## Finding a target band gap among crystals that contain indium

The search covers 9 crystals that contain indium and looks for a band gap of 1.702 eV ± 0.050 eV. Each candidate gets its own WC calculation in FLEUR MaX-R8.1. A prior relaxation with r2SCAN supplies the structures used here.

The following list shows the mean atomic mass, known for all candidates.

| candidate | structure | mean atomic mass (u) |
|---|---|---|
| Mn4In5Ni | P4/mmm | 85.3 |
| YIn4N5 | I4/m | 61.8 |
| Sc2Al2InN5 | C2/m | 32.9 |
| Al3InSb4 | P-43m | 85.4 |
| ScInS2 | R-3m | 56.0 |
| AlInAsP | R3m | 61.9 |
| In2AsP | I-42d | 83.9 |
| In5Ag2Sn | P4mm | 113.6 |
| ScInN2 | R3m | 46.9 |

In crystals that contain indium, a higher mean atomic mass usually comes with a smaller band gap, according to earlier results. The search relies on this.

The search begins with ScInN2, whose band gap is 1.194 eV. That is too low, so the next candidate has a lower mean atomic mass: Sc2Al2InN5, at 32.9 u. It gives 1.721 eV. The result matches the target of 1.702 eV within the tolerance. This is the crystal the search looks for.